Runs with MACE-MPA-0 in MACE 0.3.16 search for the biaxial strain in the (001) plane that brings the in-plane stress of ZnHgSeS (Pmm2) to -0.8 GPa, within 0.2 GPa. The available settings are -3, -1.5, +1.5 and +3 %, and nothing in between can be run.

A first calculation at -3 % returns -1.7 GPa. The value so far is too low. Since more stretching needs more tensile stress, the next setting is +1.5 %. It gives 0.7 GPa. From the last two runs, a linear estimate gives roughly -1.3 %. -1.5 % is the nearest setting on offer, and it yields -0.8 GPa. That is within the tolerance of the target, so the search ends.

Listed here in chronological order are all the runs just described.

| strain (%) | in-plane stress (GPa) |
|---|---|
| -3 | -1.7 |
| 1.5 | 0.7 |
| -1.5 | -0.8 |